### How we set the density of Ti3Mo5CN7 (Cm) by changing the biaxial strain in the (010) plane

We used UPET 0.3.1 with PET-OMAD-S to work out which biaxial strain in the (010) plane gave Ti3Mo5CN7 (Cm) a density of 7.687 g/cm³, allowing 0.020 g/cm³ either way. Only the settings 0, +1.2, +2.4 and +3.6 % are admissible for the calculations.

We opened with a run at 0 %. It returned 7.799 g/cm³.

At this point the value was too high. We knew that stretching a crystal usually lowers its density, so we moved to +1.2 %, which gave 7.678 g/cm³.

So we had hit the target within the tolerance and stopped.

Between the runs, an interpolation put exactly 7.687 g/cm³ at roughly +1.11 %.